The question here is which of 10 crystals that contain tin reaches a shear modulus of 85 GPa, within 3 GPa. Candidates are calculated one after the other with MACE-MPA-0, using MACE 0.3.16.

The following table collects the formation energy of the candidates, as found in earlier calculations.

```json
[
  {"candidate": "Zn2SiSnO6", "structure": "R-3", "formation energy (eV/atom)": -1.8828},
  {"candidate": "NiAuPdSn", "structure": "P3m1", "formation energy (eV/atom)": -0.0644},
  {"candidate": "BaSr2Sn3O9", "structure": "Cmmm", "formation energy (eV/atom)": -2.3357},
  {"candidate": "Yb3SnO", "structure": "Pm-3m", "formation energy (eV/atom)": -1.8444},
  {"candidate": "SnO2", "structure": "Pbca", "formation energy (eV/atom)": -1.7704},
  {"candidate": "Ge4Sn", "structure": "R3m", "formation energy (eV/atom)": 0.0372},
  {"candidate": "Hf2Ge3SnO9", "structure": "P3m1", "formation energy (eV/atom)": -2.2646},
  {"candidate": "Hf2Sn3O10", "structure": "Cmmm", "formation energy (eV/atom)": -2.5522},
  {"candidate": "Hf3Si2GeSn2O16", "structure": "Pmm2", "formation energy (eV/atom)": -2.6432},
  {"candidate": "ZnAu2Sn2Pb", "structure": "R3m", "formation energy (eV/atom)": -0.1224}
]
```

Among crystals that contain tin, earlier results suggest that the shear modulus mostly falls as the formation energy rises. The search uses this to choose the next candidate.

The search begins with Hf2Ge3SnO9, which gives 43 GPa. The last result is too low, so a crystal with a lower formation energy is next: Hf3Si2GeSn2O16, whose formation energy is −2.6432 eV/atom. It gives 102 GPa. By a linear estimate from the last two results, the target corresponds to a formation energy near −2.5341 eV/atom. The closest remaining candidate is Hf2Sn3O10 (−2.5522 eV/atom), which yields 91 GPa. Too high, so the next choice is BaSr2Sn3O9, whose formation energy is higher (−2.3357 eV/atom). The result is 84 GPa. The search stops here, since this crystal is the one that was looked for.